At which biaxial strain in its plane does the minimum direct gap of MoBr2O2 (single layer) hit 1.424 eV, within 0.010 eV? We find out by running PBE calculations in VASP 6.6.1. The choice is restricted to the settings we can actually run, which are -0.5, 0, +0.5 and +1 %.

Starting point: 0 %, which gives 1.501 eV. That is too high, and one run does not show which way to move, so the second run goes at +0.5 %. It gives 1.579 eV. From the last two runs, a linear estimate lands at about -0.49 %. The closest setting we can use is -0.5 %. Result: 1.424 eV. That result is within the tolerance, which wraps up the search after three runs.